### Screening crystals of space group I4/mmm for a target formation energy

Goal: a formation energy of -1.45 eV/atom, within 0.06 eV/atom, among 10 crystals of space group I4/mmm. One candidate per run, calculated with PBE in Quantum ESPRESSO 7.5. The following table gives the mean atomic mass of every candidate, known in advance.

| candidate | mean atomic mass (u) |
|---|---|
| Al2Pd3 | 74.64 |
| Nb2CN | 52.96 |
| Ti5C2N3 | 30.54 |
| Pd2Pt | 135.97 |
| Y2Sc2InN5 | 45.26 |
| Sn4As | 109.95 |
| Zr2Ag | 96.77 |
| Pt2Ru3 | 138.67 |
| Ba2La2CuO6 | 64.73 |
| ZrGa3 | 75.10 |

Among crystals of space group I4/mmm, earlier results show that a higher mean atomic mass mostly goes with a higher formation energy. This guides the choice of candidates. First, Al2Pd3 is calculated. Its formation energy is -0.82 eV/atom. Too high. A candidate with a lower mean atomic mass is next, Y2Sc2InN5 (45.26 u), which gives -1.34 eV/atom. Linear estimate: mean atomic mass of about 39.05 u. Nearest remaining candidate: Ti5C2N3 (30.54 u), giving -1.43 eV/atom. The search stops here, since this crystal matches -1.45 eV/atom.